**Finding a crystal with a set work function among films that contain aluminium**

Of 8 films that contain aluminium, we looked for one with a work function of 4.903 eV to within 0.020 eV, calculating the work function with PBEsol in GPAW for one candidate at a time.

The table below lists the mean nearest-neighbour distance of each candidate from earlier calculations.

```
candidate         crystal structure    film  mean nearest-neighbour distance (Å)
AlGaCu(110)            half-Heusler   6.1 Å                               2.4879
Al3NiCu2(10-10)               P-3m1   7.1 Å                               2.4617
AlMoB(001)                     Cmcm  10.8 Å                               2.1417
Al4Ni3(001)                    C2/m   4.5 Å                               2.3794
Al2CuSiN4(11-20)              P-6m2   4.7 Å                               1.8230
Al2CuPt(100)                   P2_1   9.5 Å                               2.4606
Mn2AlW(110)                 Heusler   4.1 Å                               2.4440
Al12W(001)                     Im-3  11.3 Å                               2.6920
```

Among films that contain aluminium, earlier results had shown that the work function was mostly smaller where the mean nearest-neighbour distance was larger. We used this to pick candidates. The search began with Al3NiCu2(10-10), at 4.368 eV. To bring the value up, we picked AlMoB(001), with a smaller mean nearest-neighbour distance of 2.1417 Å, and obtained 4.388 eV. This was too low, so the next candidate had a smaller mean nearest-neighbour distance: Al2CuSiN4(11-20), at 1.8230 Å. It gave 4.907 eV. This was the crystal being looked for, and the search ended there.